Search across 13 crystals that contain carbon. Target shear modulus: 27.6 GPa ± 6.0 GPa. Each candidate is run with PET-OMAD-S in UPET 0.3.1. For each candidate, formation energy is already known from earlier calculations:

| candidate | structure | formation energy (eV/atom) |
|---|---|---|
| GeSn2C | P3m1 | 0.63 |
| ZrGeC2 | P3m1 | 0.25 |
| TaNbC2 | C2 | −0.66 |
| ZrTi3C4 | Pm-3m | −0.85 |
| ZrSi2Ge2C | Cm | 0.11 |
| Si13C | R3 | 0.04 |
| HfSi5C6 | R3 | −0.16 |
| HfWCN | P31m | −0.73 |
| TaSi3C4 | Cm | 0.32 |
| Ta2GeC | Immm | −0.17 |
| Si3Ge7C2 | Cm | 0.35 |
| Hf2TaC3 | I4/mmm | −0.94 |
| AlCN2 | P6_3/mmc | −0.26 |

Among crystals that contain carbon, earlier results link a higher formation energy to a lower shear modulus in most cases. The search uses this to pick the next candidate.

Starting point Ta2GeC, result 76.5 GPa. This is too high, so a crystal with a higher formation energy comes next: TaSi3C4, whose formation energy is 0.32 eV/atom. It gives 115.5 GPa. TaSi3C4 goes the wrong way. Formation energy alone does not decide the outcome. Result too high. Next candidate GeSn2C, formation energy 0.63 eV/atom, higher than before. Result 31.4 GPa. The result is close enough to 27.6 GPa, so this crystal is the one. Search finished.